A search among crystals of space group R3c that contain oxygen for a crystal with a given lattice parameter a

The lattice parameter a of 12 crystals of space group R3c that contain oxygen is to be calculated with SevenNet-l3i5 in SevenNet 0.13.0, one candidate at a time, until one meets 5.115 Å within 0.030 Å.

Each candidate's mean atomic mass, already known, appears in the table below.

| candidate | mean atomic mass (u) |
|---|---|
| ScInO3 | 41.6 |
| SnPbO3 | 74.8 |
| GdGaO3 | 55.0 |
| RuBiO3 | 71.6 |
| HfMnO3 | 56.3 |
| MnSnO3 | 44.3 |
| ZrZnO3 | 40.9 |
| ZnSiO3 | 28.3 |
| BiFeO3 | 62.6 |
| ZnGeO3 | 37.2 |
| TiVO3 | 29.4 |
| LuAlO3 | 50.0 |

For crystals of space group R3c that contain oxygen, earlier results indicate that the lattice parameter a is mostly larger where the mean atomic mass is higher, and the search made use of this.

The first candidate is HfMnO3, whose lattice parameter a comes out as 5.441 Å. With the result too high, the search moves to ZnGeO3, whose mean atomic mass of 37.2 u is lower, and obtains 5.094 Å. Its value matches the target of 5.115 Å within the tolerance, so this crystal is the one the search was looking for.